At which pressure does the lattice parameter a of InS (Pnnm) come to 4.0517 Å, within 0.0200 Å? This question is addressed by PBEsol calculations performed with VASP 6.6.1. The search is restricted to the discrete settings 0, 1, 2 and 3 GPa.

At 0 GPa, the first run returns 4.3866 Å.

The present value is too high. Because pressure usually shortens the lattice parameters, the appropriate next setting is 2 GPa, and this yields 4.1261 Å.

A linear estimate from the two latest runs gives approximately 2.6 GPa. Running at the nearest available setting, 3 GPa, yields 4.0461 Å.

The result agrees with 4.0517 Å to within the tolerance, so the search ends here, after three runs in total.